The target is an electron affinity of 2.9 eV, with a tolerance of 0.1 eV, and the candidates are 9 films with (010) faces. Their electron affinity is calculated individually with optB86b-vdW in VASP 6.6.1. Structural relaxation preceded the calculations and was carried out with PBEsol. From earlier calculations, the band gap of the candidates is as follows.

```
candidate	crystal structure	film	band gap (eV)
Mg2SeS(010)	Pmmn	21.3 Å	2.0
Ga2Se3(010)	Cc	17.5 Å	1.2
Ga3InN4(010)	Cm	4.9 Å	0.8
GeSnTe2(010)	Cm	8.6 Å	0.4
BaCSNCl(010)	P2_1/m	9.1 Å	3.9
Ge2TeS(010)	Cm	11.9 Å	0.7
Mg2SnS3(010)	Immm	5.5 Å	2.1
SiGe3(010)	Imm2	13.1 Å, H-capped	0.3
MgZnO2(010)	Pmc2_1	16.8 Å	1.7
```

Within films with (010) faces, those with a larger band gap have in earlier results mostly shown a smaller electron affinity. The next candidate is chosen with this in mind. The first candidate is MgZnO2(010), whose electron affinity comes out as 3.6 eV. Being above the target, the result points to a crystal with a larger band gap. For Mg2SnS3(010), with 2.1 eV, the calculation gives 2.9 eV. With this result the search among the crystals is complete, after two runs.